## Screening films with (11-20) faces that contain gold by work function

Goal: among 10 films with (11-20) faces that contain gold, find one with a work function of 4.497 eV, within 0.050 eV. Work function is calculated one candidate at a time with PBE in GPAW.

For each candidate, mean nearest-neighbour distance is already known from earlier calculations:

```
candidate,crystal structure,film,mean nearest-neighbour distance (Å)
AuGe2SbTe5(11-20),P3m1,8.5 Å,2.76
Li4Mg2GaAu(11-20),R3m,11.5 Å,2.75
HfGaAu(11-20),P-6m2,6.7 Å,2.74
Ni2Au5Pd3(11-20),–,"7 Å, Ni at the surface",2.66
Ba2AgAuBi2(11-20),P-6m2,7.5 Å,3.03
InCuAuSb(11-20),P3m1,6.5 Å,2.66
ScAuGe(11-20),P6_3mc,4.4 Å,2.71
AgAu(11-20),R-3m,5.9 Å,2.82
YAuGe(11-20),P6_3mc,6.7 Å,2.78
AuSbTe2(11-20),R3m,8.3 Å,2.74
```

Guide for the selection: in earlier results for films with (11-20) faces that contain gold, mean nearest-neighbour distances and work functions mostly move in opposite directions.

1. Starting point Ba2AgAuBi2(11-20), result 3.558 eV.
2. The result is below target, so AgAu(11-20), with a smaller mean nearest-neighbour distance of 2.82 Å, is next. It gives 4.520 eV.

Target met. This crystal ends the search after two runs.